At which share of Te replaced by Se does the maximum zone-centre vibration frequency of ZnCu2GeTe4 (I-4) come to 251.42 cm⁻¹, within 2.00 cm⁻¹? This is determined below with PBEsol in the unnamed code. The settings considered here are restricted to 0, 25, 50, 75 and 100 %.

A first calculation at 75 % gives 244.38 cm⁻¹.

The result falls short of the target. A second run, at 50 %, is needed to establish the direction, and it gives 236.51 cm⁻¹.

A linear estimate from the last two runs places the target near 97 %. The closest setting available is 100 %, and it yields 252.15 cm⁻¹.

With this value, the target of 251.42 cm⁻¹ is met within the tolerance, so the search was ended after three runs.